Selecting from crystals that contain aluminium by band gap

Which of 10 crystals that contain aluminium has a band gap of 2.97 eV, within 0.10 eV? The band gap is calculated with PBEsol in VASP 6.6.1, one candidate at a time. Known values of the mean nearest-neighbour distance, from earlier calculations, are listed for each candidate below.

| candidate | mean nearest-neighbour distance (Å) |
|---|---|
| Nb6AlSiC4 (P-6m2) | 2.28 |
| Mg3ScAl3In2O12 (Cm) | 1.94 |
| Hf2AlCu (P4/mmm) | 2.82 |
| TaAlCo4 (F-43m) | 2.44 |
| AlIn6As3P4 (R3m) | 2.53 |
| YVAl6 (Cmcm) | 2.77 |
| Al3Ru (P-6m2) | 2.60 |
| YAl2InN4 (P4/mmm) | 2.17 |
| La3AlO6 (Cm) | 2.08 |
| BaAlPO3F2 (P-62c) | 1.92 |

Earlier results for crystals that contain aluminium show that those with a larger mean nearest-neighbour distance mostly have a smaller band gap. This guides the choice of the next candidate.

TaAlCo4 is calculated first. The result is 0.00 eV. Too low. The search moves to a smaller mean nearest-neighbour distance and takes Mg3ScAl3In2O12 (1.94 Å). Its result is 3.00 eV. This crystal is the one that was looked for, and the search ends after two runs.